The effective electron mass of HfSi4GeN8 (Pm) is to be brought to 0.762 mₑ, within 0.020 mₑ, by varying the biaxial strain in the (001) plane. Each run is a PBEsol calculation in VASP 6.6.1. The accessible settings are limited to -1.2, 0, +1.2 and +2.4 %.

A first run at 0 % yields 0.901 mₑ. This is too high, and one run does not show which way to go. A second run at +2.4 % gives 0.664 mₑ. By a straight line through the last two points, the target lies at about +1.4 %. +1.2 % is nearest and gives 0.775 mₑ. The result is close enough to 0.762 mₑ, and the search is complete after three runs.